The goal is a mean nearest-neighbour distance of 1.774 Å for AlBSbN (R3m), within 0.001 Å. We vary the thickness of a film with (11-20) faces and calculate each setting with PBEsol in VASP 6.6.1. The workflow accepts only 5.1, 6.8, 8.5 and 10.2 Å as settings, so the answer has to come from this list.

At 5.1 Å, the first calculation yields 1.764 Å. We begin at the edge of the range and get a value that is too low. This leaves one direction open, so we continue with 6.8 Å and obtain 1.774 Å. That is within the tolerance, so no further runs are needed.